A set bulk modulus sought among crystals that contain tin

The question was which of 15 crystals that contain tin came to a bulk modulus of 100.75 GPa, within 6.00 GPa. Candidates were calculated one after the other with PET-OMAD-S in UPET.

Known from previous calculations, the volume per atom of the candidates was as follows.

```
candidate            volume per atom (Å³)
Ge3Sn (Fmm2)                         27.1
Cd3SnSe4 (P4/mmm)                    23.3
Ba2SnO4 (I4/mmm)                     16.3
BeSnAs2 (I-42d)                      21.9
GeSnTeSe (P4/mmm)                    26.5
Si3GeSn3 (Cm)                        26.0
Si7SnC8 (R3m)                        11.0
Cd2Sn2AsP3 (Cm)                      25.8
Si4SnC5 (P3m1)                       11.4
InCuSn2P4 (I-4)                      23.1
ZnAg6Sn (Pmm2)                       17.0
Sn2Pb2TeSeS2 (Pm)                    28.0
NaGaSnS4 (I-4)                       25.7
SnPb3Te3Se (P4/mmm)                  31.7
TiSn3Se4S4 (Cm)                      23.7
```

Earlier results for crystals that contain tin showed that those with a larger volume per atom mostly had a lower bulk modulus. This guided the choice of candidates.

1. The first crystal calculated was TiSn3Se4S4, with a result of 36.62 GPa.
2. The last result was below the target. Next was ZnAg6Sn, chosen for its smaller volume per atom of 17.0 Å³, and it gave 97.94 GPa.

The value fell within the tolerance, so the search ended with this crystal.